# Si3Ge (P3m1): adjusting biaxial strain in the (0001) plane to reach a set strain normal to the plane

The strain normal to the plane of Si3Ge (P3m1) should come to 1.4 %, within 0.3 %. The biaxial strain in the (0001) plane that achieves this is sought with CHGNet 0.3.0 in the chgnet package. The available settings are -3, -1.5, +1.5 and +3 %, and nothing in between can be run.

The first run, at +1.5 %, gives -1.4 %.

Current value: too low. It is known that a crystal that is stretched in a plane usually gets thinner across it. Accordingly, -1.5 % comes next and gives 1.4 %.

Here the search ends, since the result is within the tolerance.